# Share of Co replaced by Ni as a handle on the density of Ti3Co3Si2Ge (P-6)

Which share of Co replaced by Ni gives Ti3Co3Si2Ge (P-6) a density of 6.358 g/cm³, within 0.007 g/cm³? Calculations with PBEsol in Quantum ESPRESSO 7.5 will tell us. The runs available to us cover 0, 33.3, 66.7 and 100 %, and nothing in between.

Our first run is at 66.7 %, and it returns 6.406 g/cm³.

Higher than we want. A single run can't show the direction, so we take 0 % next and get 6.499 g/cm³.

Going that way made it worse, so we switch to 100 %, on the other side, and get 6.361 g/cm³.

That is within the tolerance, so we stop.